# Crystals of the Cu3Au type: selection by density

Using PBE in the unnamed code, the density is calculated for candidates from a set of 14 crystals of the Cu3Au type, one after another, until one reaches 7.559 g/cm³ within 0.400 g/cm³. The mean atomic mass of each candidate is already known and is listed in the table below.

| candidate | mean atomic mass (u) |
|---|---|
| RbAl3 | 41.6 |
| Mg3W | 64.2 |
| Sc3Fe | 47.7 |
| Sr3Ag | 92.7 |
| NaHf3 | 139.6 |
| CuSb3 | 107.2 |
| Rh3N | 80.7 |
| BeGe3 | 56.7 |
| Hf3Ru | 159.1 |
| Os3Cl | 151.5 |
| Be3Se | 26.5 |
| Ba3Sn | 132.7 |
| Ba3Hf | 147.6 |
| Ba3Mo | 127.0 |

Among crystals of the Cu3Au type, a higher mean atomic mass has mostly gone with a higher density in earlier results, and the search makes use of this.

The search begins with RbAl3, and the calculation gives 2.668 g/cm³. Since the result is below the target, a crystal with a higher mean atomic mass is chosen next. This is CuSb3, whose mean atomic mass is 107.2 u, and its result is 7.350 g/cm³. This is close enough to the target of 7.559 g/cm³, and the search among the crystals ends here.